## Adjustment of the density of states near the Fermi level of FeCoNiPt (Pmmm) by variation of the biaxial strain in the (001) plane

It is to be determined at which biaxial strain in the (001) plane a density of states near the Fermi level of 0.695 states/eV per atom ± 0.004 states/eV per atom is obtained for FeCoNiPt (Pmmm). PBE calculations are run in GPAW for this. The runs are restricted to -2, -1, 0, +1 and +2 %.

First, 0 % is tried. This gives 0.713 states/eV per atom.

This lies above the target. To see which way to go, a second run is made at -2 %, which gives 0.681 states/eV per atom.

The linear estimate from the last two runs is about -1.1 %. At -1 %, the closest setting available, 0.697 states/eV per atom is obtained.

With this, the target of 0.695 states/eV per atom is met within the tolerance, and the search is ended.